Candidates: 16 crystals of three elements. Target: a band gap of 3.318 eV, within 0.200 eV. Method PBE+U, code unnamed, one candidate per run.

The table lists the mean nearest-neighbour distance of every candidate, taken from earlier calculations.

| candidate | structure | mean nearest-neighbour distance (Å) |
|---|---|---|
| DyNiSb | half-Heusler | 2.7616 |
| SiGeO4 | F-43m | 1.6354 |
| Si3GeO8 | P4/mmm | 2.0021 |
| HfGeO4 | Cmmm | 1.9596 |
| TiSiO4 | Pmma | 1.6876 |
| WMo2O9 | P-3m1 | 1.9088 |
| Hf3TiO8 | I-42m | 1.9895 |
| Si2SnO6 | C222 | 1.6608 |
| WMo2S9 | P-3m1 | 2.3283 |
| PbZrO3 | cubic perovskite | 2.2666 |
| HfGeO4 | P-42_1m | 1.9533 |
| SnPbO3 | cubic perovskite | 2.2324 |
| NbMoO4 | Cmmm | 1.9935 |
| TiSiO4 | P4_122 | 1.6872 |
| Ce3ZrO8 | P4/mmm | 2.3189 |
| GeSnO4 | F-43m | 1.7701 |

Among crystals of three elements, a larger mean nearest-neighbour distance mostly goes with a smaller band gap, according to earlier results. The search uses this.

First calculated: DyNiSb, at 0.000 eV.

The value is below the target, so Si3GeO8 comes next. Its mean nearest-neighbour distance, 2.0021 Å, is smaller, and its result is 0.879 eV.

Since the value is below the target, a candidate with a smaller mean nearest-neighbour distance follows: SiGeO4, at 1.6354 Å. Result: 4.035 eV.

Joining the last two results by a straight line, the target corresponds to a mean nearest-neighbour distance near 1.7187 Å. Next is TiSiO4 (Pmma), at 1.6876 Å, giving 3.495 eV.

The target of 3.318 eV is met by TiSiO4 (Pmma), at 3.495 eV, after four runs.